Which of 10 crystals of space group I-42m that contain phosphorus has a minimum optical phonon frequency of 78.72 cm⁻¹, to within 3.00 cm⁻¹? The minimum optical phonon frequency is calculated with PET-OMAD-S in UPET, one candidate at a time.

From earlier calculations, the candidates have the following values of bulk modulus.

```
candidate,bulk modulus (GPa)
InB3P4,128.98
Al4SbAs2P,65.75
In4SbAs2P,53.56
Ga4SbPN2,98.26
Al3InP4,78.20
Ga3InP4,74.82
Al4AsP3,78.53
Ga4SbAsP2,66.12
In4As3P,55.44
In4AsP3,61.92
```

Earlier results for crystals of space group I-42m that contain phosphorus show that those with a higher bulk modulus mostly have a higher minimum optical phonon frequency. This guides the choice here, though the rule is drawn from crystals of space group I-42m that contain phosphorus only.

1. In4AsP3 is calculated first and gives 62.35 cm⁻¹.
2. That is too low, so next comes a crystal with a higher bulk modulus: Ga3InP4, at 74.82 GPa. It gives 77.46 cm⁻¹.

This is the crystal in question, and the search ends.